## Finding the biaxial strain in the (001) plane that gives AlGa2As3 (Imm2) a target band gap

The target here is a band gap of 0.822 eV for AlGa2As3 (Imm2), accepted within 0.040 eV. Runs at different values of the biaxial strain in the (001) plane are calculated with GLLB-SC in GPAW until one meets it. The crystal structures used here were relaxed beforehand with PBEsol. Only the settings 0, +1.5, +3 and +4.5 % can be computed.

Starting at 0 %, the calculation returns 1.630 eV.

The first run used the setting at one end of the available range, and its result was too high. Only settings on one side of it remain, so the next run uses +3 %, which gives 1.073 eV.

The last two results define a straight line that reaches the target at about +4.4 %. Since the closest setting available is +4.5 %, the next run uses it and gives 0.809 eV.

This value matches 0.822 eV within the tolerance, which ends the search.